Using mBJ in VASP, we look for the strain along [100] under uniaxial stress at which Sn4SeS3 (Imm2) reaches a minimum direct gap of 0.840 eV, allowing 0.010 eV either way. These calculations start from structures that had already been relaxed with rev-vdW-DF2. Only a fixed set of settings is available for runs, namely -3, -2, -1 and 0 %.

Starting at 0 %, we get 0.906 eV. With the first run at one end of the range and its value too high, the remaining choices all lie on one side. Running -1 % gives 0.835 eV.

This falls inside the tolerance, so the search is finished. Interpolating between the runs, we would expect exactly 0.840 eV at about -0.93 %.